# Selecting from crystals that contain germanium by shear modulus

Among 13 crystals that contain germanium, we look for a shear modulus of 89.9 GPa, allowing 3.0 GPa. Candidates are calculated one after another with rigid-ion Morse in LAMMPS.

The table below lists the mean nearest-neighbour distance for every candidate, taken from earlier calculations.

```
candidate           structure  mean nearest-neighbour distance (Å)
MgZnGe4O10               Amm2                               1.8237
ZrGeO4               I4_1/amd                               1.7682
Zr6SiGeO16                 C2                               1.9233
Ti2GeSnO8                  P3                               1.7648
Mg2Si2GeO8               C2/m                               1.7082
Ti2GeSnO8                 P-1                               1.9267
Mg3ZnGe4O12                C2                               1.7774
Ca2SiGeO6               Fm-3m                               1.9850
MgGeSnO5                 Amm2                               1.9099
BaSi3GeO9               P-6c2                               1.6980
SiGeSn2O8               I-4m2                               1.7212
Mg2GeSnO6                  Cm                               1.8701
SrGeO3       cubic perovskite                               2.0725
```

For crystals that contain germanium, earlier results suggest that the shear modulus is mostly higher where the mean nearest-neighbour distance is larger, and the search follows this trend.

Our first calculation, for Ti2GeSnO8 (P3), yields 15.7 GPa. Since the value falls short, we try Ca2SiGeO6, whose mean nearest-neighbour distance is larger at 1.9850 Å. It gives 114.9 GPa. Fitting a straight line to the last two results gives a mean nearest-neighbour distance near 1.9295 Å. Running Ti2GeSnO8 (P-1), at 1.9267 Å, yields 134.5 GPa. Against expectation, Ti2GeSnO8 (P-1) moved the result away from the target. The mean nearest-neighbour distance is clearly only part of the picture, and we continue. To bring the value down, the search moves to a smaller mean nearest-neighbour distance and takes ZrGeO4 (1.7682 Å), which gives 73.3 GPa. By a linear estimate the target lies at a mean nearest-neighbour distance of about 1.8112 Å. MgZnGe4O10 (1.8237 Å) is the nearest candidate left and gives 88.4 GPa. This is the crystal we were after, which completes the search.